The minimum direct gap of Mg6TeSeS4 (P3) as a function of biaxial strain in the (0001) plane

Calculations with PBEsol in VASP serve to find the biaxial strain in the (0001) plane that brings the minimum direct gap of Mg6TeSeS4 (P3) to 2.57 eV, to within 0.01 eV. Calculations are available only at -3.6, -2.4, -1.2 and 0 %, so the answer must be chosen from these settings.

Starting at -3.6 % gives 2.45 eV. A value below the target at the extreme first setting leaves only the settings on one side. Of these, -2.4 % comes next and yields 2.52 eV.

A straight line through the last two runs reaches the target near -1.5 %. The nearest available setting, -1.2 %, gives 2.57 eV. The result is within the tolerance, which ends the search after three runs.